Setting the strain normal to the plane of V6GeSn (Pm-3) through the biaxial strain in the (001) plane

The task is to find the biaxial strain in the (001) plane at which V6GeSn (Pm-3) has a strain normal to the plane of -1.58 %, within 0.30 %. I use PBE calculations in VASP for it. Keep in mind that the setup allows -3, -1.5, +1.5 and +3 % and nothing else.

I start at +3 % and get -2.47 %. The value so far is too low. Since a crystal that is stretched in a plane usually gets thinner across it, I move to +1.5 %, which gives -1.40 %. This lies within the tolerance, so I stop the search. Interpolating between the runs, exactly -1.58 % would come at about +1.75 %.